Which of 11 crystals that contain zinc has a band gap of 2.70 eV, within 0.10 eV? The band gap is calculated for one candidate at a time with PBE in the unnamed plane-wave code.

Earlier calculations give the formation energy for each candidate. They are listed below.

```
candidate   structure  formation energy (eV/atom)
La4Mg3Zn        Im-3m                      -0.147
NbVZnCdO7          P1                      -2.077
Ca3Zn2O5         R-3m                      -2.241
Zn3Mo      Cu3Au type                      -0.031
Mn2ZnPd        P4/mmm                      -0.034
ZnHgSiSe4         I-4                      -0.444
MgZn5S6            Cm                      -0.916
ZnPtSn8          C222                      -0.096
ZnPbTe2         P-4m2                      -0.277
Zn6CdO7          C2/m                      -1.209
ZnGeAs2         I-42d                      -0.164
```

Among crystals that contain zinc, those with a higher formation energy mostly have a smaller band gap. Earlier results show this. The search uses it. First comes Zn3Mo, with a band gap of 0.00 eV. Since this falls short of the target, the search moves to a lower formation energy. Ca3Zn2O5 has -2.241 eV/atom and gives 2.76 eV. This is the crystal that was sought. The search ends.